**Screening crystals of the NiAs type for a target formation energy**

In this protocol the formation energy of 12 crystals of the NiAs type is calculated one crystal after the other with AM05 in SIESTA until one of them reaches -0.609 eV/atom within 0.060 eV/atom.

The starting point is the mean nearest-neighbour distance of the candidates, taken from earlier calculations and given in the following table.

| candidate | mean nearest-neighbour distance (Å) |
|---|---|
| AlN | 2.04 |
| NbTe | 2.78 |
| AlSb | 2.86 |
| CoSb | 2.56 |
| CoAs | 2.38 |
| NbN | 2.22 |
| SiGe | 2.61 |
| CoBi | 2.64 |
| TiTe | 2.78 |
| CoP | 2.27 |
| InSn | 3.08 |
| CdSe | 2.84 |

The choice of candidate follows a trend seen in earlier results for crystals of the NiAs type: where the mean nearest-neighbour distance is larger, the formation energy is mostly higher as well.

As the first candidate we take CoBi. Its formation energy comes out at 0.335 eV/atom.

Since the result lies above the target, we turn to a crystal with a smaller mean nearest-neighbour distance, namely AlN at 2.04 Å. It gives -1.251 eV/atom.

The straight line through the last two results hits the target near 2.28 Å in mean nearest-neighbour distance. Of the crystals left, CoP is nearest, with 2.27 Å. It comes out at -0.600 eV/atom.

This crystal thus meets the target within the tolerance, which concludes the search after three runs.